**Search over strain along [100] under uniaxial stress for a chosen band gap of MoO3 (P2_1/m)**

The target was a band gap of 1.448 eV for MoO3 (P2_1/m), within 0.060 eV, reached by varying the strain along [100] under uniaxial stress. The calculations used rev-vdW-DF2 in VASP 6.6.1. Runs were possible only at -3, -1.5, 0, +1.5 and +3 %.

A first calculation at 0 % returned 1.759 eV. Since the result was too high and the direction was not yet known, a run at +1.5 % was added. It returned 2.037 eV.

The last two results, joined by a straight line, pointed to about -1.7 %. The nearest setting was -1.5 %, which gave 1.451 eV. That met the target of 1.448 eV within the tolerance, which closed the search.

The table below records every run from this study in the order it was carried out.

| strain (%) | band gap (eV) |
|---|---|
| 0 | 1.759 |
| 1.5 | 2.037 |
| -1.5 | 1.451 |